**Finding the biaxial strain in the (100) plane that gives SiGe2C (P-4m2) its desired mean nearest-neighbour distance**

The aim here is to find the biaxial strain in the (100) plane at which SiGe2C (P-4m2) attains a mean nearest-neighbour distance of 2.164 Å, to within 0.002 Å. The answer comes from calculations with r2SCAN, run in VASP 6.6.1. Within this study, a crystal can be computed at -2, -1, 0, +1 and +2 % only.

The first run, at 0 %, gives 2.149 Å. It is well established that stretching a crystal usually moves its atoms apart. As the current result was too low, the setting +2 % was the sensible next choice, and it returned 2.165 Å. That is close enough to the target of 2.164 Å, so the search stops after two runs.